The target is a shortest interatomic distance of 1.962 Å (within 0.005 Å) for GaN (wurtzite). Calculations with r2SCAN in the unnamed code locate the required isotropic strain. We considered exclusively the values -0.87, -0.69, 0, +0.86, +3.74 and +4.11 %.

Initially, at 0 %, the value is 1.946 Å.

Physical reasoning sets the next step: stretching the lattice lengthens the bonds. As the value is too low, the search continues at +0.86 % and obtains 1.962 Å. This value is within the tolerance, and the search stops here after two runs.